**Selecting a crystal from lead-doped crystals by its substitution energy**

We search 13 lead-doped crystals for a crystal with a substitution energy of 7.6 eV, accepting deviations up to 0.3 eV. Each candidate is calculated separately with HSE06 in the unnamed plane-wave code.

The following table lists the distance to the site's neighbours of each candidate, as known from earlier calculations.

| candidate | crystal structure | defect | mean distance to neighbours (Å) |
|---|---|---|---|
| LiNb3O8 | Cmcm | Pb-doped, cell of 48 atoms | 2.2947 |
| Zn2AlCuTe4 | I-42m | Pb-doped, cell of 40 atoms | 2.9659 |
| SiO2 | P4_12_12 | Pb-doped, cell of 24 atoms | 2.0133 |
| InTe | rock salt | Pb-doped, cell of 32 atoms | 3.1731 |
| Sr6TaO8 | Fm-3m | Pb-doped, cell of 30 atoms | 2.8042 |
| In2Si2O7 | C2/m | Pb-doped, cell of 33 atoms | 2.3458 |
| Mo3Sn | Pm-3n | Pb-doped, cell of 32 atoms | 2.8587 |
| Al2Ru | Fddd | Pb-doped, cell of 48 atoms | 2.7466 |
| HfTi4N4 | I4/m | Pb-doped, cell of 36 atoms | 2.3871 |
| InRh | CsCl type | Pb-doped, cell of 32 atoms | 2.7712 |
| CaF2 | fluorite | Pb-doped, cell of 48 atoms | 2.5030 |
| AlCo | CsCl type | Pb-doped, cell of 32 atoms | 2.5255 |
| ZnSnAs2 | I-42d | Pb-doped, cell of 32 atoms | 2.6907 |

The choice of candidate follows a trend seen in earlier results for lead-doped crystals: where the distance to the site's neighbours is larger, the substitution energy is mostly lower.

1. As the first candidate we take Pb-doped Al2Ru. Its substitution energy comes out at 3.7 eV.
2. Since the result lies below the target, we turn to a crystal with a smaller distance to the site's neighbours, namely Pb-doped LiNb3O8 at 2.2947 Å. It gives 3.0 eV.
3. For Pb-doped LiNb3O8 the result departs from the target instead of approaching it, so the distance to the site's neighbours cannot be all that matters. The search goes on from here. To raise the value toward the target, a crystal with a smaller distance to the site's neighbours is chosen next: Pb-doped SiO2, at 2.0133 Å, which gives 7.8 eV.

Since the value falls inside the tolerance, the search ends here with this crystal as the one sought.